We seek the biaxial strain in the (0001) plane at which KBrO3 (R3m) has a band gap of 3.15 eV (tolerance 0.01 eV). The band gap is calculated with vdW-DF-cx, using SIESTA. Restrict the search to 0, +1.2, +2.4 and +3.6 %, since these are the only settings at which runs can be carried out.

Starting at +2.4 %, the calculation gives 3.13 eV. The value is below the target. With a single run the direction is unknown, so we try 0 %, which gives 3.00 eV. That was the wrong way. Going to the other side, at +3.6 %, gives 3.18 eV. No setting meets the tolerance. The neighbouring settings +2.4 % and +3.6 % give results either side of the target of 3.15 eV, but neither lies close enough. The nearer is +2.4 %, with 3.13 eV, and a straight line between the two results reaches 3.15 eV at about +2.9 %.